Among 10 crystals of space group Cm, we searched for one with a formation energy of -0.855 eV/atom, within 0.100 eV/atom, calculating one candidate at a time with VASP at the PBEsol level.

The following table collects the volumes per atom of the candidates, which are known from earlier calculations.

```
candidate	volume per atom (Å³)
Si7Sn	21.58
BiSbTe2Se	30.70
Ta2W3MoC6	10.62
LuAl2InO6	11.99
Zr3Hf2TiN4	13.50
Mn2MoSiO7	12.28
Ta3Nb2N5	10.65
LiGaSeS	21.20
Y2ZrHfO7	16.00
CdAg2PbTeS3	26.49
```

For crystals of space group Cm, earlier results indicate that the formation energy is mostly higher where the volume per atom is larger. We use this to guide the choice.

1. We began with Ta3Nb2N5, whose formation energy comes out as -1.369 eV/atom.
2. With the result below the target, we turned to Mn2MoSiO7, whose volume per atom of 12.28 Å³ is larger, and found -2.039 eV/atom.
3. The value for Mn2MoSiO7 departs further from the target, against the expected trend, so the volume per atom is evidently not the only factor. As the result is too low, Si7Sn was taken next because of its larger volume per atom, 21.58 Å³, and it gives 0.083 eV/atom.
4. On a linear estimate, the target should be met at a volume per atom near 17.47 Å³. Y2ZrHfO7, with a volume per atom of 16.00 Å³, is the nearest of the remaining crystals and gives -3.563 eV/atom.
5. On a linear estimate from the two most recent results, the target corresponds to a volume per atom near 20.14 Å³. The closest remaining candidate is LiGaSeS, at 21.20 Å³. Its result is -0.845 eV/atom.

With this result, the search has found the crystal it was looking for, after five runs.